Finding the biaxial strain in the (0001) plane at which B2SbN (P3m1) reaches a target density

The question is at which biaxial strain in the (0001) plane the density of B2SbN (P3m1) reaches 5.45 g/cm³, within 0.01 g/cm³. This can be answered with calculations using PBE in Quantum ESPRESSO. The set of settings is fixed at -1, 0, +1 and +2 %, and runs outside that set are not possible.

The first run, at 0 %, gives 5.36 g/cm³.

The value so far is too low. Since stretching a crystal usually lowers its density, the next setting to try is -1 %, which gives 5.45 g/cm³. That is within tolerance of the target, so the search stops here.